Exercise: search 13 crystals of three elements for a minimum direct gap of 1.0 eV. The tolerance is 0.2 eV. We calculate one candidate at a time with SCAN in GPAW 26.7.0. Before these calculations, all structures had been relaxed with HSE06.

The table below gives the known mean atomic mass of every candidate.

| candidate | mean atomic mass (u) |
|---|---|
| AuIrTe2 (R-3m) | 161.1 |
| CaCu2Se2 (P-3m1) | 65.0 |
| SrBi2O6 (P-31m) | 66.8 |
| ZrSiO4 (F-43m) | 30.6 |
| CaCu2S2 (P-3m1) | 46.3 |
| CaCu2Te2 (P-3m1) | 84.5 |
| GaCuO2 (R-3m) | 41.3 |
| GaInS2 (R3m) | 62.2 |
| HfTiO4 (I4_1md) | 48.4 |
| MgPb2S3 (P-3m1) | 89.1 |
| HfSiO4 (F-43m) | 45.1 |
| ScInS2 (R3m) | 56.0 |
| Sr2MgS3 (P-3m1) | 49.3 |

For crystals of three elements, earlier results link the mean atomic mass to the minimum direct gap. A higher mean atomic mass mostly comes with a smaller minimum direct gap. The search follows this trend. We start with Sr2MgS3. The calculation gives 3.7 eV. That value is too high. A higher mean atomic mass should help, so we try MgPb2S3 (89.1 u). The result is 1.2 eV. This is within the tolerance. So this crystal is the one we were looking for.